# Search among crystals of space group Pm for a wanted formation energy

Of 10 crystals of space group Pm, which reaches a formation energy of -2.8780 eV/atom (tolerance 0.1000 eV/atom)? Each candidate is calculated in turn with PBEsol in VASP. Earlier calculations give the following volume per atom for the candidates.

```
candidate,volume per atom (Å³)
Ge3SnTe4,27.7
TaNbO5,13.8
Al2Ga4As5N,20.3
TiMo3Ge8,15.7
ScIn3N4,15.2
Ba2Sc4ZrTiO12,12.5
NaLiLa2Sn4O12,12.8
Ni4SiSn3,15.2
Nb2WCN2,11.2
Co3NiSiGe,10.8
```

Among crystals of space group Pm, those with a larger volume per atom have mostly had a higher formation energy in earlier results. The choice follows this trend.

The first candidate, Ba2Sc4ZrTiO12, gives -3.2824 eV/atom. A larger volume per atom should raise the result. Candidate TaNbO5 (13.8 Å³) gives -2.8253 eV/atom. This crystal is the one sought. Search complete.